### A search over the biaxial strain in the (0001) plane for a given strain normal to the plane of YGa2InO6 (P-3m1)

Task: find the biaxial strain in the (0001) plane that gave YGa2InO6 (P-3m1) a strain normal to the plane of 1.620 %, to within 0.300 %. The calculations were done with PBEsol in VASP 6.6.1. Calculations were limited to the settings -3, -1.5, +1.5 and +3 %.

The first run, at -3 %, gave 3.251 %.

The result so far was too high. Since a crystal that is stretched in a plane usually gets thinner across it, the next run used +1.5 %, which gave -1.655 %.

A straight line through the last two runs reached the target at about -1.5 %. The nearest available setting was -1.5 %, which gave 1.647 %.

The result was close enough to 1.620 %, within the tolerance, and the search stopped here.